Using VASP with LDA, we look for the pressure at which the volume per atom of B2AsN (P-4m2) comes to 8.961 Å³, to within 0.020 Å³. At settings other than 0, 2, 4 and 8 GPa, no runs can be done.

With 0 GPa as the starting point, the value is 9.272 Å³.

Next is 4 GPa, chosen because pressure lowers the volume per atom and the value so far is too high. It gives 9.108 Å³.

A straight line through the last two runs reaches the target at about 7.6 GPa. The nearest available setting, 8 GPa, gives 8.957 Å³.

This falls within the tolerance, so the search for 8.961 Å³ ends with three runs.